Finding the share of As replaced by P for a target band gap in As3H5O10 (P-1)

At which share of As replaced by P does the band gap of As3H5O10 (P-1) reach 5.1 eV, within 0.1 eV? We answer this with r2SCAN+D3(BJ) calculations in VASP. Runs are restricted to 0, 33.3, 66.7 and 100 %, and no other settings can be requested.

At 100 %, the calculation gives 6.5 eV.
66.7 % is tried next and gives 5.1 eV. It was the only direction left, because the first run used an extreme setting and its value was too high.
That is close enough to the target of 5.1 eV, and no further runs are needed.